The candidates are 11 crystals of three elements, and the target is a band gap of 0.8 eV, within 0.2 eV. Calculations with HSEsol in the unnamed plane-wave code treat them one at a time. All structures were first relaxed with LDA and then used for these calculations. For all candidates, the mean atomic mass is available beforehand:

```
candidate         mean atomic mass (u)
Ga2BSb3 (Cc)                        86
MgSiO3 (R-3)                        20
Pb3TeS2 (I4/mmm)                   136
GaIn3Te4 (I-42m)                   116
Al3InSb4 (R3m)                      85
Sc2Te2Se (I-4m2)                    85
GaAlAs2 (P3m1)                      62
GaIn3P4 (I-43m)                     67
TiSiO4 (P-6m2)                      23
Sc3Ga2N5 (R-3m)                     34
ZrGeO4 (I-4m2)                      38
```

Among crystals of three elements, a higher mean atomic mass mostly goes with a smaller band gap, according to earlier results. The search uses this trend to pick the next candidate.

1. First, MgSiO3 is calculated, giving a band gap of 8.4 eV.
2. With the result above the target, the search moves to a higher mean atomic mass and takes GaIn3Te4 (116 u), which gives 0.0 eV.
3. This is too low, so a crystal with a lower mean atomic mass is next: Ga2BSb3, with 86 u. It gives 0.9 eV.

This crystal meets the target of 0.8 eV, so the search ends after three runs.